# Share of Ag replaced by Pt and the lattice parameter a of Ag (P6_3/mmc)

At which share of Ag replaced by Pt does the lattice parameter a of Ag (P6_3/mmc) reach 2.9219 Å, within 0.0030 Å? Calculations with PET-OMat-S in UPET 0.3.1 answer this. We can compute results at 0, 2.78, 6.25 and 25 %, and at no other setting.

The search begins at 2.78 %, with a result of 2.9283 Å. The result exceeds the target. We need a second point to find the direction. At 25 % we get 2.8612 Å. A linear estimate from the last two runs points to about 4.9 %. We run the closest setting, 6.25 %, and get 2.9207 Å. With 2.9207 Å at 6.25 %, the target is met. This took three runs.